At which share of Na replaced by Li does the lattice parameter c of Na (hcp) come to 4.962 Å, within 0.050 Å? We answer this with PET-OMAD-S runs in UPET 0.3.1. We can run the calculations only at 0, 33.3, 83.3 and 100 %.

We start at 33.3 % and get 5.690 Å. Above target, direction unknown. Second run at 0 %: 6.062 Å. Drawing a straight line through the last two points puts the target near 98 %. At 100 %, the nearest option, we obtain 4.970 Å. The value is close enough to 4.962 Å, so the search closes after three runs.